For AlGa4Sb5 (R3m), runs with PBEsol in VASP search for the biaxial strain in the (11-20) plane that brings the density to 5.174 g/cm³, within 0.010 g/cm³. At settings other than -1.6, -0.8, +0.8 and +1.6 %, no runs can be done.

At -1.6 %, the first run gives 5.407 g/cm³. Next is -0.8 %, chosen because stretching a crystal usually lowers its density and the value so far is too high. It gives 5.349 g/cm³. By a linear estimate, the target lies at about +1.61 %. Running at the nearest setting, +1.6 %, yields 5.169 g/cm³. The target of 5.174 g/cm³ is met within the tolerance, and the search is complete after three runs.